# Worked example: finding the strain along [001] under uniaxial stress at which LaYAl2O6 (I-42m) reaches a chosen minimum direct gap

The task: find the strain along [001] under uniaxial stress at which LaYAl2O6 (I-42m) has a minimum direct gap of 3.826 eV, give or take 0.020 eV. Each trial is an optB86b-vdW calculation run in VASP 6.6.1. A relaxation with PBEsol provided the crystal structures for these calculations. The available settings are limited to -4.5, -3, -1.5 and 0 %.

We start at 0 %. The result is 3.710 eV. We began at one end of the range and got a value below the target. The search can only continue in one direction now. Trying -1.5 % gives 3.826 eV. The result falls within the tolerance, so the search is finished after two runs.